Using PBEsol in Quantum ESPRESSO, we calculate the lattice thermal conductivity at 300 K of 10 crystals with the antifluorite structure one by one until one reaches 19.57 W/(m K), within 0.30 W/(m K). Previous calculations provide the Debye temperature of each candidate. They are listed in the table below.

| candidate | elastic Debye temperature (K) |
|---|---|
| Li2Te | 271.0 |
| Na2Se | 266.8 |
| Li2Se | 384.3 |
| Sr2Si | 241.4 |
| Na2O | 494.3 |
| Na2S | 362.9 |
| K2O | 292.1 |
| K2Se | 192.5 |
| Li2O | 960.7 |
| K2S | 242.0 |

To choose among the candidates, we use what earlier results for crystals with the antifluorite structure show: a higher Debye temperature mostly comes with a higher lattice thermal conductivity at 300 K.

The first candidate is Sr2Si, with a lattice thermal conductivity at 300 K of 5.34 W/(m K). Because this is too low, we try Li2O, which has a higher Debye temperature (960.7 K), and obtain 19.76 W/(m K). This crystal is the one that was looked for, so the search ends here.